Question: which biaxial strain in the (010) plane gives Ge2SnSe3 (C2/m) a density of 5.55 g/cm³, within 0.01 g/cm³? It is answered by runs with PBE in the unnamed plane-wave code. Runs can be done only at 0, +0.75, +1.5 and +2.25 %.

At 0 %, the first run gives 5.67 g/cm³. Known from physics: stretching a crystal usually lowers its density. With the current value too high, the search moves to +0.75 % and obtains 5.61 g/cm³.

A straight line through the last two runs reaches the target at about +1.50 %. The nearest available setting is +1.5 %, which gives 5.55 g/cm³. At +1.5 % the result is 5.55 g/cm³, which meets the target of 5.55 g/cm³. That took three runs in all.

Listed below, in order of execution, are the runs described so far.

```
strain (%)  density (g/cm³)
0                      5.67
0.75                   5.61
1.5                    5.55
```